To find the biaxial strain in the (100) plane at which BaSrHf2O6 (P4/mmm) has an in-plane stress of 6.81 GPa, within 0.70 GPa, a series of PET-OMat-S calculations was run in UPET. Only the settings -2, -1, +1 and +2 % were available for the runs.

Starting from +1 %, the first result is 3.41 GPa.

At this point the result is too low. It is known that more stretching needs more tensile stress. This points the search toward +2 %, where the value is 6.45 GPa.

The result lies within the tolerance, and the search is complete after two runs.